The question is which pressure brings the minimum direct gap of B2PN (Cmm2) to 1.123 eV, within 0.008 eV. Calculations with GFN1-xTB in tblite answer it. The set of possible settings is limited to 0, 1, 2, 3 and 4 GPa.

The search starts at 4 GPa. The result is 1.048 eV. The first setting lay at the edge of the range. The resulting value was too low. The search could only continue in one direction. It continued with 3 GPa. The value there is 1.072 eV. Fitting a straight line to the last two points puts the target at about 0.9 GPa. The run at 1 GPa, the nearest option, gives 1.141 eV. The target is bracketed by 1 GPa and 3 GPa. The setting 2 GPa sits between them and gives 1.102 eV. The search finds no suitable setting. 1 GPa and 2 GPa are adjacent, and 1.123 eV lies between their results. Both miss the tolerance. The best of the two is 1 GPa, at 1.141 eV. A linear estimate places the target at about 1.5 GPa.

All runs appear below in the order in which they were made.

```
pressure (GPa)  minimum direct gap (eV)
4                                 1.048
3                                 1.072
1                                 1.141
2                                 1.102
```